# Searching crystals of three elements for a given mean nearest-neighbour distance

Among 14 crystals of three elements, we seek a mean nearest-neighbour distance of 2.5204 Å, within 0.0400 Å. Each trial is one RPBE+D3 calculation in VASP 6.6.1. Known beforehand is the mean atomic mass of every candidate:

| candidate | mean atomic mass (u) |
|---|---|
| ZnSiN2 (P-6m2) | 30.4 |
| Mg3ZnO4 (P4/mmm) | 25.3 |
| LaAlO3 (cubic perovskite) | 42.8 |
| B2SbAs (P-4m2) | 54.6 |
| In2SbAs (P3m1) | 106.6 |
| AlInAs2 (P-4m2) | 72.9 |
| Mg3ZnO4 (R-3m) | 25.3 |
| Al4SeS3 (P3m1) | 35.4 |
| SrSnP (P4/nmm) | 79.1 |
| In4SbAs3 (P-43m) | 100.7 |
| AlInAs2 (Pmn2_1) | 72.9 |
| MgZn2O3 (I-4m2) | 33.8 |
| LaGaTe3 (P3m1) | 118.3 |
| KBH4 (F-43m) | 9.0 |

Use the trend found earlier for crystals of three elements: a higher mean atomic mass mostly means a larger mean nearest-neighbour distance.

1. The search begins with In2SbAs, giving 2.7248 Å.
2. Too high, so the next pick has a lower mean atomic mass: SrSnP, 79.1 u, giving 2.6902 Å.
3. To bring the value down, we choose a lower mean atomic mass. AlInAs2 (P-4m2) has 72.9 u and gives 2.5281 Å.

This crystal meets the tolerance and ends the search.